**Finding the share of Pb replaced by Sn that gives Pb4Te2SeS (C2/m) the density we want**

Suppose we want the density of Pb4Te2SeS (C2/m) to be 6.14 g/cm³, give or take 0.03 g/cm³. What share of Pb replaced by Sn is needed? Calculations with r2SCAN, using VASP, will tell us. You cannot pick any setting you like, though. A run can be carried out at 0, 62.5, 87.5 and 100 % only.

We begin at 0 %, which gives 7.98 g/cm³.

Our first run sat at one end of the range of settings, and the value it gave was too high. The only way forward is towards the other end, so we try 87.5 % next and obtain 6.15 g/cm³.

This lies within the tolerance, so the search is finished after two runs.